The biaxial strain in the (001) plane needed for a given density of Sr3Ti2SnO9 (Cmmm)

For Sr3Ti2SnO9 (Cmmm), the task is to find the biaxial strain in the (001) plane at which the density comes to 5.437 g/cm³, give or take 0.008 g/cm³. The runs were done with rigid-ion Morse in LAMMPS. Since the calculations can only be done at 0, +0.8, +1.6 and +2.4 %, the question really comes down to which of these settings gets closest.

I started at 0 %, which gives 5.490 g/cm³.

The current result is too high, and stretching a crystal usually lowers its density. Putting those two together, the next setting to try was +0.8 %. It gave 5.439 g/cm³.

That is close enough to 5.437 g/cm³, so no further runs were needed.